The question for YbH2 (Pnma) is at which strain along [100] under uniaxial stress its band gap reaches 0.250 eV, within 0.005 eV. We answer it with PBE calculations in FLEUR. The atomic positions and cell shapes had already been relaxed with PBEsol before the present calculations. It is worth keeping in mind that the runs are limited to a fixed set of settings, namely -2, -1, 0, +1 and +2 %.

A first calculation at 0 % yields 0.264 eV. That is too high, and a single run does not show which way to move, so a second run follows at −1 %. It gives 0.248 eV.

This is within the tolerance of the target, so the search ends here. If we interpolate between the runs, the value 0.250 eV itself is reached at roughly −0.88 %.